Target: a density of 6.67 g/cm³ within 0.10 g/cm³. Candidates: 10 crystals of space group Cm that contain selenium. Calculations: PET-OMat-S+D3(BJ), UPET 0.3.1, one at a time.

Candidates and their known mean atomic mass:

| candidate | mean atomic mass (u) |
|---|---|
| InBi2SbTe3Se3 | 127 |
| Al4Se3S | 47 |
| Bi2Sb4Te8Se | 134 |
| Cd3PbSe4 | 108 |
| W2SeS3 | 90 |
| Sb6Te8Se | 122 |
| Cd4HgTeSe4 | 109 |
| Mg4TeSe3 | 58 |
| Sb4Te5Se | 120 |
| ZrHf2SeS5 | 76 |

Trend for crystals of space group Cm that contain selenium from earlier results: higher mean atomic mass, mostly higher density. The candidates are chosen accordingly.

1. Run 1, InBi2SbTe3Se3: 7.13 g/cm³.
2. Above the target, so the choice moves to a lower mean atomic mass. Sb4Te5Se (120 u) gives 6.48 g/cm³.
3. Estimate (straight line, last two results): mean atomic mass of 122 u. Remaining candidate closest to it: Sb6Te8Se, 122 u. Result: 6.51 g/cm³.

No crystal found. The mean atomic mass sought lies between 122 u and 127 u, as follows from the results so far and the rule guiding the search. None of the remaining untried candidates has a mean atomic mass there. Closest value: 6.51 g/cm³, for Sb6Te8Se.